Required shear strain between [11-20] and [1-100] for a target mean nearest-neighbour distance in Bi3SbTe3Se3 (R3m)

For Bi3SbTe3Se3 (R3m), which shear strain between [11-20] and [1-100] gives a mean nearest-neighbour distance of 2.953 Å within 0.001 Å? Calculations with PET-MAD-S 1.6+D3(BJ) in UPET answer this. Results can be obtained only for 0, +1.5, +3 and +4.5 %.

Start at 0 %. Result: 2.975 Å.

Run one was made at an extreme setting and came out too high. That leaves settings on one side only. +3 % is next, with a result of 2.960 Å.

By a straight line through the last two results, the target lies at about +4.4 %. Closest setting: +4.5 %. It gives 2.953 Å.

The result is close enough to 2.953 Å. The search ends here, after three runs.